# Searching among crystals that contain chromium for a crystal with a chosen elastic constant C33

Which of 13 crystals that contain chromium has an elastic constant C33 of 433.67 GPa, to within 10.00 GPa? The elastic constant C33 is calculated for one candidate after another with MACE-MPA-0 in MACE 0.3.16.

Listed here is volume per atom for the candidates, as found in earlier calculations.

| candidate | structure | volume per atom (Å³) |
|---|---|---|
| Zr3HfCr2N6 | P-3m1 | 11.4 |
| HfTiCrN3 | P3m1 | 9.8 |
| Ta3Cr5 | P4/mmm | 14.2 |
| Cr3Fe3Bi2 | P-6m2 | 16.4 |
| HfCrN2 | P-3m1 | 10.7 |
| TiCrC2 | P4/mmm | 9.2 |
| Ta5Cr5N12 | P321 | 10.1 |
| HfTi4Cr2N7 | R3m | 9.7 |
| CrMo2N3 | R-3 | 9.5 |
| CrMoN2 | P4/mmm | 9.6 |
| HfVCrN3 | I4mm | 10.1 |
| CrMoC2 | P4/mmm | 9.4 |
| ZrCrN2 | P-3m1 | 10.8 |

For crystals that contain chromium, earlier results indicate that elastic constant C33 mostly falls where volume per atom is larger. The search uses this to pick candidates. Starting with CrMoC2, the calculation gives 515.41 GPa. Too high. Next is HfCrN2, whose volume per atom of 10.7 Å³ is larger, with a result of 385.66 GPa. The value lies below the target. A candidate with a smaller volume per atom is needed. Ta5Cr5N12, at 10.1 Å³, gives 274.98 GPa. Against the rule of thumb, Ta5Cr5N12 lands further from the target, which shows that volume per atom alone does not decide. The search continues. Since the result is too low, CrMo2N3 is chosen next for its smaller volume per atom of 9.5 Å³, and it gives 779.05 GPa. Next, HfTiCrN3 is chosen, since its volume per atom of 9.8 Å³ lies nearest to the 9.9 Å³ given by a straight line through the last two results. It gives 415.07 GPa. Since the result is too low, CrMoN2 is chosen next for its smaller volume per atom of 9.6 Å³, and it gives 440.16 GPa. With this result the crystal that was looked for has been found.